Rb2NiTe2 (Immm): mean nearest-neighbour distance against shear strain between [100] and [010]

For Rb2NiTe2 (Immm), the mean nearest-neighbour distance should be 2.9941 Å, within 0.0010 Å. Which shear strain between [100] and [010] gives this? PET-MAD-S 1.6 calculations in UPET 0.3.1 are used to find out. The available settings are 0, +1.5, +3 and +4.5 %, and no others.

Start at +1.5 %. The result is 2.9899 Å. Too low. One point cannot show the direction. We try +3 % and get 2.9856 Å. A straight line through the last two runs reaches the target at about 0.0 %. The nearest available setting is 0 %. It gives 2.9936 Å. That is close enough. The search took three runs.